For Cu3Pt (Cu3Au type), the biaxial strain in the (111) plane giving a density of 13.150 g/cm³ within 0.020 g/cm³ is located with PBEsol calculations in Quantum ESPRESSO 7.5. The accessible settings are limited to -0.75, 0, +0.75 and +1.5 %.

A first run at +0.75 % gives 12.942 g/cm³.

-0.75 % is chosen next because the value is too low and stretching a crystal usually lowers its density. It gives 13.151 g/cm³.

The result matches the target of 13.150 g/cm³ within tolerance, and no further runs are needed.

By interpolation, the value would be exactly 13.150 g/cm³ at about -0.743 %.